For Sr2ZrTiO6 (I4/m), we searched for the strain along [110] under uniaxial stress at which the volume per atom equals 12.89 Å³ to within 0.01 Å³, using r2SCAN as implemented in VASP. Runs could be performed only at -2.25, -1.5, -0.75 and 0 %.

At 0 %, the first calculation yields 12.95 Å³.

At this point the value is too high. It is known that stretching a crystal usually gives it more volume. Following this, we chose -0.75 %, which gives 12.90 Å³. This is within the tolerance, so the search is complete.